Which of these 8 crystals of space group Pmm2 has a minimum direct gap of 1.373 eV, within 0.070 eV? We calculate the minimum direct gap one candidate at a time with HSE06 in the unnamed code. We already have the volume per atom for all candidates from earlier calculations. Here they are.

```
candidate    volume per atom (Å³)
AlGa3Sb3P                   26.64
Al2In2P3N                   19.88
Ga2In2Sb3As                 30.29
Cd4SeS3                     26.32
AlGa3As3P                   22.29
Zn4SeS3                     20.72
Ga2In2AsP3                  23.58
Hg4SeS3                     26.77
```

The choice follows a trend seen for crystals of space group Pmm2. Earlier results show that a larger volume per atom mostly comes with a smaller minimum direct gap. We start with AlGa3Sb3P: 0.852 eV. Too low. We move to a smaller volume per atom and take Ga2In2AsP3, with 23.58 Å³, which gives 1.374 eV. So this crystal is the one we were looking for.